Finding a crystal with a wanted effective electron mass among crystals that contain gallium

Which of 11 crystals that contain gallium has an effective electron mass of 0.093 mₑ, within 0.010 mₑ? We calculate the effective electron mass for one candidate at a time with SCAN in GPAW. Before these calculations, each structure was relaxed with r2SCAN. From earlier calculations, the candidates have these band gaps:

```
candidate	structure	band gap (eV)
GaInN2	P3m1	0.603
AlGa2BN4	Pm	3.042
YGaN2	P3m1	1.192
Ga4I7	R-3m	1.030
Cs2AlGaS4	C2	3.737
AlGaAg2Te4	I-4	0.949
Li2GaInS4	I-42m	2.483
GaBSbAs	R3m	0.884
ScGaN2	P3m1	2.517
LuGaO3	P6_3/mmc	2.827
Ga2InAs2P	Imm2	0.807
```

Among crystals that contain gallium, those with a larger band gap mostly have a larger effective electron mass, according to earlier results. The search follows this.

First comes ScGaN2, with a result of 0.215 mₑ.

This lies above the target. We move to a smaller band gap and pick YGaN2 (1.192 eV). It gives 0.148 mₑ.

Since the value is too high, the next candidate has a smaller band gap. That is Ga2InAs2P, with 0.807 eV. Its result is 0.050 mₑ.

The last two results, joined by a straight line, point to a band gap of about 0.976 eV. Nearest among the remaining crystals is AlGaAg2Te4, with 0.949 eV. Its result is 0.094 mₑ.

So this crystal is the one. The search took four runs.